The goal is a mean nearest-neighbour distance of 2.1701 Å for Ca2ZrSnO6 (P4/mmm), give or take 0.0020 Å. The question is what pressure gets there. We use PBE calculations in GPAW 26.7.0 to find out. Runs were possible at a fixed set of settings only. These were 0, 2.5, 5, 7.5 and 10 GPa.

At 10 GPa, the calculation gives 2.1608 Å.

The current value is too low. Here the physics helps, since pressure usually brings the atoms closer together. The next setting is therefore 7.5 GPa. It gives 2.1700 Å.

The value is within the tolerance. No further runs are needed.